We look for the biaxial strain in the (100) plane that brings the strain normal to the plane of InCuBr4 (C2/m) to -1.227 %, allowing a tolerance of 0.200 %. The calculations use r2SCAN+D3(BJ) in GPAW 26.7.0. Calculations are available only at -2.4, -1.2, +1.2 and +2.4 %, so the answer has to be one of these settings.

A first calculation at -1.2 % yields 0.839 %. At present the result is too high. We know that a crystal that is stretched in a plane usually gets thinner across it, and this points towards +1.2 %. That setting gives -0.836 %. We are closer but not there yet. Going further, to +2.4 %, yields -1.657 %. The target of -1.227 % lies between the results for +1.2 % and +2.4 %, which are neighbouring settings, but neither result is within the tolerance. The closer of the two is +1.2 %, at -0.836 %. A straight line between them would reach the target at about +1.8 %.